For GeO2 (P3_121), we looked for the shear strain between [1-100] and [11-20] at which the band gap was 5.451 eV, give or take 0.004 eV. We ran HSE06 in the unnamed plane-wave code at one setting after another. All structures had been relaxed with r2SCAN before we ran the calculations described here. We could only run calculations at 0, +2.25, +4.5 and +6.75 %, so we limited the search to these settings.

We began with a run at 0 %, which gave 5.463 eV. We had started at one end of the range, and the result there was already too high. Because no setting lay further out on that side, the search could only continue in the other direction. The next run used +4.5 % and returned 5.419 eV. From the last two points, a straight line gave about +1.2 % for the target. The nearest available setting was +2.25 %. It gave 5.452 eV. That was close enough, and the search ended here.